At what share of Ti replaced by Hf does the Young's modulus of TiB2 (P6/mmm) reach 474.8 GPa, within 4.0 GPa? Calculations with PET-OMAD-S in UPET answer the question. The calculations could be run only at 0, 33.3, 66.7 and 100 %.

We start at 66.7 %. The result is 497.1 GPa. So far the value is too high. To learn which way to move, we also run at 0 %. That gives 555.1 GPa. A straight line through the last two runs reaches the target at about 92 %. The nearest available setting is 100 %, which gives 477.1 GPa. That is within the tolerance, so the search ends here.

The runs are gathered in the table that follows. Their order matches the order in which they were made.

| share replaced (%) | Young's modulus (GPa) |
|---|---|
| 66.7 | 497.1 |
| 0 | 555.1 |
| 100 | 477.1 |